# Finding a crystal with a set maximum zone-centre phonon frequency without LO shift among crystals of four elements

Goal: find, among 12 crystals of four elements, a crystal whose maximum zone-centre phonon frequency without LO shift is 185.80 cm⁻¹ give or take 20.00 cm⁻¹. Method: SevenNet-l3i5, code: SevenNet, one crystal per run. The following table collects the mean nearest-neighbour distance of the candidates from earlier calculations.

| candidate | structure | mean nearest-neighbour distance (Å) |
|---|---|---|
| CdFeCoPb | P4mm | 2.75 |
| Sr3Fe2NiO6 | P4/mmm | 2.18 |
| ZrHfAl4C5 | R3m | 2.09 |
| LuMg2TaO6 | P4/mmm | 2.12 |
| Ba2SrSn3O9 | Cmmm | 2.25 |
| HfNbMo2N4 | P3m1 | 2.15 |
| Ti3GeSnC3 | P4/mmm | 2.27 |
| CsLaSn2O6 | I-42m | 2.24 |
| Hf2Sn2Pb3C3 | R3m | 2.41 |
| ZrSi3Ge2C2 | Pm | 2.02 |
| FeCoNiPt | Pmmm | 2.55 |
| Si5SnPbC5 | Pm | 1.96 |

For crystals of four elements, earlier results show a maximum zone-centre phonon frequency without LO shift that is mostly lower where the mean nearest-neighbour distance is larger. We let this guide which candidate to try.

1. First up is FeCoNiPt, with a result of 256.37 cm⁻¹.
2. To bring the value down we choose a larger mean nearest-neighbour distance: CdFeCoPb has 2.75 Å and gives 173.41 cm⁻¹.

The result lies within the tolerance, so this crystal is the one we wanted.